The question is which of 10 crystals that contain phosphorus has a density of 2.7 g/cm³, within 0.1 g/cm³. The density is calculated for one candidate at a time with PBEsol in Quantum ESPRESSO 7.5. Already known for all candidates is the mean atomic mass. It appears in the table.

| candidate | structure | mean atomic mass (u) |
|---|---|---|
| B3PN2 | Imm2 | 15.24 |
| B2PN | R3m | 16.65 |
| Mg6SbPN2 | P4/mmm | 32.66 |
| Mn2CoNiP2 | Pmn2_1 | 48.24 |
| ZrP2 | Pnma | 51.06 |
| MgCrPBr | Pmm2 | 46.79 |
| Ca3PN | Pnma | 33.04 |
| GaIn3As2P2 | Cm | 78.25 |
| Li2Cd2PN | R3m | 47.28 |
| ZnSnP2 | I-42d | 61.51 |

This search draws on earlier results for crystals that contain phosphorus. In those, the density was mostly higher when the mean atomic mass was higher. The next candidate is chosen accordingly.

First, MgCrPBr is calculated. It gives 3.2 g/cm³.

The target is lower. Hence Ca3PN is tried, whose mean atomic mass is lower at 33.04 u. Its value is 2.7 g/cm³.

With this result the search is complete after two runs. This crystal is the answer.